Which of 11 films with (010) faces has a net spin moment per atom of 1.09 μB, within 0.04 μB? The net spin moment per atom is calculated with PBEsol in the unnamed code, one candidate at a time.

The density of states near the Fermi level of each candidate is known from earlier calculations and is listed below.

```
candidate        crystal structure                     film  DOS within 0.2 eV of the Fermi level (states/eV per atom)
TiRuO4(010)                   Cmmm                   13.2 Å                                                       0.55
MnFe2Ni3B3(010)                  –   8 Å, Mn at the surface                                                       0.68
MnW(010)                      Cmm2                    8.5 Å                                                       1.10
Ba3IrSeO5(010)                   –  12 Å, Se at the surface                                                       0.38
Fe2Co(010)                    Fmmm                    6.0 Å                                                       0.89
CuWO4(010)                    P2/c                    5.5 Å                                                       0.24
TaCrN2(010)                     Cm                    6.2 Å                                                       0.57
MnCoP(010)                    Pnma                    3.4 Å                                                       0.85
TaVO4(010)                    Cmmm                   10.0 Å                                                       0.54
CoPt2Rh(010)                  C2/m                    4.0 Å                                                       1.57
MnCrAs2(010)                Pmc2_1                   18.2 Å                                                       0.64
```

Earlier results for films with (010) faces show that those with a higher density of states near the Fermi level mostly have a larger net spin moment per atom. This guides the choice.

Starting with TaVO4(010), the result is 0.31 μB. This is too low, so a crystal with a higher density of states near the Fermi level is next: Fe2Co(010), with 0.89 states/eV per atom. It gives 2.35 μB. A straight line through the last two results puts the target at a density of states near the Fermi level of about 0.67 states/eV per atom. Of the remaining candidates, MnFe2Ni3B3(010) is nearest, with 0.68 states/eV per atom. It gives 0.91 μB. The value lies below the target. Next comes MnCoP(010), which has a higher density of states near the Fermi level, namely 0.85 states/eV per atom, and gives 1.11 μB. The search is complete. This crystal is the one that was looked for.